We want to find the biaxial strain in the (010) plane at which FeCoNiPt (Pmmm) has a volume per atom of 11.80 Å³, give or take 0.02 Å³. The runs use PBEsol in the unnamed code. You can choose from -2.4, -1.2, 0, +1.2 and +2.4 %. Other settings cannot be run.

The first run, at +2.4 %, gives 12.15 Å³. The current result is too high. It is known that stretching a crystal usually gives it more volume, so the search continues with 0 %. This gives 11.93 Å³. A linear estimate from the last two runs suggests -1.4 %. The nearest setting on offer is -1.2 %, and it gives 11.81 Å³. This is within the tolerance of the target, so the search stops here.

Here is the full list of runs described above, from first to last.

```
strain (%),volume per atom (Å³)
2.4,12.15
0,11.93
-1.2,11.81
```